This search determines the biaxial strain in the (001) plane that gives VCrB7C (Pm) a volume per atom of 7.57 Å³ within 0.01 Å³. Each run is a PBEsol calculation in Quantum ESPRESSO. The available settings are limited to 0, +0.75, +1.5 and +2.25 %.

A first run at +1.5 % yields 7.46 Å³.

The next run uses +2.25 % and gives 7.56 Å³. It was chosen because the value so far is too low and stretching a crystal usually gives it more volume. This meets the target within the tolerance. The search ends after two runs.